This section describes a search among 11 crystals that contain oxygen for a Young's modulus of 69 GPa, with a tolerance of 9 GPa. Calculations are performed with PBE in the unnamed plane-wave code, one candidate at a time.

Earlier calculations provide the formation energy for each candidate. These values are collected below.

```json
[
  {"candidate": "Li2NbVO6 (R-3)", "formation energy (eV/atom)": -2.357},
  {"candidate": "Ti2ZnGeO6 (R3)", "formation energy (eV/atom)": -2.244},
  {"candidate": "HfO2 (P4_2/nmc)", "formation energy (eV/atom)": -3.407},
  {"candidate": "Al2SnPbO6 (P4/mmm)", "formation energy (eV/atom)": -1.807},
  {"candidate": "Hf2SiGeO8 (Cmmm)", "formation energy (eV/atom)": -2.643},
  {"candidate": "BaSrHfTiO6 (Pmm2)", "formation energy (eV/atom)": -3.209},
  {"candidate": "V2Mn2O7 (C2/m)", "formation energy (eV/atom)": -2.089},
  {"candidate": "SiO2 (rutile)", "formation energy (eV/atom)": -2.588},
  {"candidate": "In2PO5 (P-1)", "formation energy (eV/atom)": -1.830},
  {"candidate": "ScAlIn2O6 (P-6m2)", "formation energy (eV/atom)": -2.340},
  {"candidate": "Be2Al3GaO8 (Pm)", "formation energy (eV/atom)": -2.668}
]
```

In earlier results for crystals that contain oxygen, the Young's modulus is mostly lower when the formation energy is higher. The selection of candidates is based on this.

A first calculation is made for In2PO5, yielding 110 GPa. The last result exceeds the target. A candidate with a higher formation energy is therefore calculated: Al2SnPbO6 (−1.807 eV/atom), which yields 72 GPa. The target is thereby met within the tolerance, and this crystal is taken as the one looked for.